Which biaxial strain in the (001) plane gives VIn2PO8 (Amm2) a density of 4.608 g/cm³, within 0.009 g/cm³? We answer this with r2SCAN calculations in VASP. Runs are available at 0, +1.2, +2.4 and +3.6 % and at no other setting, so the answer must be one of these.

We begin at +3.6 %, which gives 4.548 g/cm³. So far the result is too low. We know that stretching a crystal usually lowers its density. This points us to +2.4 %, and the run there gives 4.610 g/cm³. We are now within the tolerance, so no further run is needed. The search takes two runs in total. If we interpolate between the runs, exactly 4.608 g/cm³ lies at about +2.44 %.